For Sn4Te2Se3S3 (Pm), the goal is a mean nearest-neighbour distance of 2.712 Å, with a tolerance of 0.020 Å. The setting to vary is the share of S replaced by O, and each run is a rev-vdW-DF2 calculation in VASP. The available runs cover 0, 33.3, 66.7 and 100 % and nothing in between.

A first run at 33.3 % returns 2.598 Å. To see which way the value moves after a first result that is too low, we add a run at 66.7 % and obtain 2.443 Å. A linear estimate based on the last two runs lands at about 9 %, so the next run uses 0 %, the nearest available setting. It gives 2.716 Å. This lies close enough to the target to end the search.